Using PBEsol in VASP, we will search for the biaxial strain in the (001) plane at which the volume per atom of KLiTe (P4/nmm) comes to 29.59 Å³, allowing a deviation of 0.07 Å³. Keep in mind that runs can only be done at the following settings: -1.5, 0, +1.5 and +3 %.

Our first try is at 0 %, and it gives 29.12 Å³.

So far the value is too low. Since stretching a crystal usually gives it more volume, the next setting should lie on the side this points to, so we try +1.5 %. It gives 29.59 Å³.

Here the result matches the target of 29.59 Å³ within the tolerance, and the search ends.